Screening crystals of space group P3m1 for a target Young's modulus

The aim is to find, among 10 crystals of space group P3m1, a crystal whose Young's modulus is 78.14 GPa to within 2.00 GPa. Candidates are calculated one after another using Stillinger-Weber in LAMMPS 22 Jul 2025.

Values of the volume per atom, known from earlier calculations, are listed for all candidates below.

| candidate | volume per atom (Å³) |
|---|---|
| Zn4Te3Se | 26.92 |
| Zn5Cd3S8 | 21.55 |
| ZnCd2HgSe4 | 26.42 |
| Hg8Te2Se3S3 | 28.15 |
| Hg4Te2SeS | 29.91 |
| ZnCd2HgS4 | 23.51 |
| Cd3Hg3Te5Se | 32.76 |
| ZnCd2HgTe4 | 32.36 |
| Cd6TeSe5 | 28.66 |
| Cd3TeSeS | 28.63 |

For crystals of space group P3m1, previous results indicate that the Young's modulus is mostly lower where the volume per atom is larger. The choice of candidates is guided accordingly.

1. The first candidate is Hg4Te2SeS, with a Young's modulus of 43.88 GPa.
2. The last value being too low, Zn5Cd3S8 follows, with a smaller volume per atom of 21.55 Å³. It returns 92.94 GPa.
3. The straight line through the two most recent results reaches the target near a volume per atom of 24.07 Å³. ZnCd2HgS4, with 23.51 Å³, is the closest candidate left. Its result is 91.22 GPa.
4. Since the value exceeds the target, the next candidate has a larger volume per atom. This is ZnCd2HgSe4 (26.42 Å³), which yields 69.22 GPa.

For the target of 78.14 GPa, the volume per atom should lie between 23.51 Å³ and 26.42 Å³, according to the results obtained and the rule applied throughout the search. No untried candidate falls within that window, and the search therefore ends here without a result. The closest value, 69.22 GPa, was found for ZnCd2HgSe4.